We look for the biaxial strain in the (001) plane that brings the minimum optical phonon frequency of ZrNbN2 (P4/mmm) to 120.32 cm⁻¹, within 2.00 cm⁻¹, using PBE calculations in VASP 6.6.1. Each candidate setting must come from this list: 0, +1.2, +2.4 and +3.6 %.

The search opens at 0 % with a result of 151.90 cm⁻¹. No setting lies past the first one, and that first run gives a value that is too high. The search therefore turns to the remaining side and tries +2.4 %, which produces 133.58 cm⁻¹. A linear estimate from the last two results points to about +4.1 %. We run the closest setting, +3.6 %, and get 119.01 cm⁻¹. This one is within the tolerance, and the search finishes.